Among 9 crystals that contain arsenic, a crystal with a basal-plane lattice thermal conductivity at 300 K of 40.99 W/(m K), within 1.00 W/(m K), was sought. Candidates were calculated one after another using PBEsol in VASP. The following values of Debye temperature, one per candidate, came from earlier calculations.

```
candidate    structure  elastic Debye temperature (K)
Al4AsP3            R3m                         483.63
Ga2AsP           P-4m2                         377.88
B3SbAsP           P3m1                         643.11
RbSnAs          P6_3mc                         193.66
Al2InSbAs2       I-4m2                         289.54
GaAlAs2           P3m1                         348.64
Al4AsP3           P3m1                         474.70
Ga3In2As2P3        R3m                         325.84
Al2AsP           P-4m2                         442.92
```

In earlier results for crystals that contain arsenic, a higher basal-plane lattice thermal conductivity at 300 K was mostly found where the Debye temperature was higher. This trend guided the search. The first calculation, for RbSnAs, gave 2.18 W/(m K). Being too low, the value called for a crystal with a higher Debye temperature. Al2InSbAs2, at 289.54 K, was chosen and gave 22.55 W/(m K). The last two results, joined by a straight line, suggested a Debye temperature of about 376.34 K. The next run was therefore for Ga2AsP, at 377.88 K, and gave 39.77 W/(m K). Since the last result fell short of the target, Al2AsP was tried next, as its Debye temperature of 442.92 K was higher. It gave 53.51 W/(m K). The search ended without a match. Based on the results so far and the rule that guided the search, the wanted crystal was expected to have a Debye temperature between 377.88 K and 442.92 K, but none of the untried candidates fell in that range. The closest result was that of Ga2AsP, at 39.77 W/(m K).